**Searching crystals with the cubic perovskite structure for a desired Young's modulus**

Among 10 crystals with the cubic perovskite structure, we look for one with a Young's modulus of 92 GPa, within 10 GPa, calculating the Young's modulus with PET-MAD-S 1.6 in UPET 0.3.1 for one candidate at a time.

The following table collects the volume per atom for each candidate, as obtained in earlier calculations.

```
candidate  volume per atom (Å³)
NaMoSe3                  24.812
PbZrO3                   14.364
BaTiO3                   12.739
CsCdF3                   17.895
AgWO3                    11.781
SrTiO3                   11.916
CsZnF3                   14.963
KTaO3                    12.741
KBaF3                    20.194
CsHgF3                   19.294
```

Earlier work on crystals with the cubic perovskite structure shows that their volume per atom and Young's modulus mostly move in opposite directions: a larger volume per atom tends to mean a lower Young's modulus. This informs our choice.

We begin with NaMoSe3, whose Young's modulus comes out at 14 GPa. Since the value is too low, the next candidate should have a smaller volume per atom. We chose KBaF3, with 20.194 Å³, and found 42 GPa. A linear estimate from the two latest results points to a volume per atom around 11.948 Å³, and SrTiO3 (11.916 Å³) is the nearest candidate still left. It gives 283 GPa. From a linear estimate based on the last two results, the target corresponds to a volume per atom near 18.477 Å³. The closest remaining candidate is CsCdF3 (17.895 Å³), which yields 70 GPa. This is too low, so we turn to a crystal with a smaller volume per atom: CsZnF3, whose volume per atom is 14.963 Å³. It gives 92 GPa. The result falls within the tolerance, so this is the crystal the search was after.